# Selecting from films that contain oxygen by work function

The candidates are 10 films that contain oxygen. The goal is a work function of 2.95 eV, within 0.09 eV. Each candidate is calculated separately with r2SCAN in the unnamed code.

Earlier calculations give the mean nearest-neighbour distance for every candidate. They are listed below.

```
candidate         crystal structure                    film  mean nearest-neighbour distance (Å)
Ti3S2O(10-10)                     –   8 Å, O at the surface                                 2.29
SrCu2O3(100)                   Pmmn                   9.9 Å                                 1.99
Zr3O2(10-11)                   R-3c                  13.8 Å                                 2.21
NbO(110)                      Pm-3m                  10.9 Å                                 2.07
Ti2O3(0001)                    R-3c                   9.2 Å                                 1.94
Sr2AlO4(001)                 I4/mmm                  18.7 Å                                 2.09
TaMoO4(100)                    Cmmm                  13.9 Å                                 1.97
HfVO4(010)                     Cmmm                   9.9 Å                                 1.93
Co3Pd2PtSO5(100)                  –  13 Å, S at the surface                                 1.93
LiNb2O5(010)                   Pmmn                  12.1 Å                                 1.89
```

The choice of candidates is guided by earlier results for films that contain oxygen. In these, the work function is mostly smaller when the mean nearest-neighbour distance is larger.

The first candidate is Ti2O3(0001). Its work function comes out as 3.41 eV.

The value is too high. SrCu2O3(100) is calculated next, because its mean nearest-neighbour distance of 1.99 Å is larger. The result is 4.24 eV.

The rule of thumb fails for SrCu2O3(100), whose result moved away from the target. This shows that the mean nearest-neighbour distance does not explain everything. The search proceeds. Since the value is too high, the next crystal needs a larger mean nearest-neighbour distance. Zr3O2(10-11) has a mean nearest-neighbour distance of 2.21 Å. Its calculated value is 2.92 eV.

Its result matches the target of 2.95 eV within the tolerance. This crystal is the one sought.